Searching crystals that contain selenium for a target density

Calculations with r2SCAN+D3(BJ)-ATM in the unnamed plane-wave code, made for one candidate at a time, are to find which of 13 crystals that contain selenium has a density of 2.472 g/cm³, within 0.200 g/cm³. For all candidates, the mean atomic mass is known beforehand. It is listed below.

```
candidate  structure  mean atomic mass (u)
RuPSe         P2_1/c                 70.34
Sn4Se5S3          Cm                 80.49
Nb2SeS         P-6m2                 74.21
WSnSeS3         P3m1                 79.62
Bi3Te2Se       P-3m1                160.19
H5SeC9ClO        P-1                 14.33
VWSeS3          P3m1                 68.32
GaCuSe2        I-42d                 72.80
SnSeS           P3m1                 76.58
H2SeC4N       P2_1/c                 17.88
PtTeSe          P3m1                133.88
LaLuSe3         Pnma                110.16
AlCuSe2        I-42d                 62.12
```

Earlier results for crystals that contain selenium show that those with a higher mean atomic mass mostly have a higher density. This relation guides the choice among the candidates.

1. RuPSe is taken first, with a result of 7.184 g/cm³.
2. Since the value is too high, H2SeC4N is chosen next for its lower mean atomic mass of 17.88 u. It yields 2.388 g/cm³.

This crystal meets the target, and the search ends after two runs.